Finding the thickness of a film with (0001) faces that gives VSi2 (P6_422) a target density of states near the Fermi level

The question here is at which thickness of a film with (0001) faces the density of states near the Fermi level of VSi2 (P6_422) reaches 0.81 states/eV per atom, within 0.01 states/eV per atom, and we answer it with PBEsol calculations in VASP 6.6.1. The settings open to us are 6.3, 8.4, 10.5 and 12.6 Å, and no runs are possible in between.

The first run, at 8.4 Å, gives 0.67 states/eV per atom. This is too low, and a single run does not tell us which way to go, so a second run is made at 6.3 Å. It gives 0.81 states/eV per atom. This meets the tolerance, and the search is finished.